We used CP2K with PBEsol to work out which biaxial strain in the (001) plane gave NiPdGe2 (Pmn2_1) a volume per atom of 15.294 Å³, allowing 0.020 Å³ either way. Only the settings 0, +1.2, +2.4 and +3.6 % are admissible for the calculations.

The first run, at 0 %, gave 15.009 Å³. Since stretching a crystal usually gives it more volume, and our value was too low, we went to +1.2 % next. It came out at 15.157 Å³. We drew a straight line through the last two points, which hit the target near +2.3 %. We ran at +2.4 %, the closest setting we had, and got 15.292 Å³. So we had hit the target within the tolerance and stopped.